Aim: find the strain along [001] under uniaxial stress at which ZrO2 (I4_1/amd) has a mean nearest-neighbour distance of 2.0679 Å, within 0.0004 Å. Calculations with WC in ABINIT. Runs can be set up at -1.5, 0, +1.5 and +3 %. Intermediate settings are not possible.

First run at 0 %: 2.0652 Å. Below target. To find the direction, a second run at +1.5 %: 2.0624 Å. A straight line through the last two runs reaches the target at about −1.4 %. Nearest available setting −1.5 %: 2.0681 Å. That meets the target 2.0679 Å within tolerance. Search stopped after three runs.

Below is a list of each run from first to last.

\begin{tabular}{lr}
\hline
strain (\%) & mean nearest-neighbour distance (Å) \\
\hline
0 & 2.0652 \\
1.5 & 2.0624 \\
-1.5 & 2.0681 \\
\hline
\end{tabular}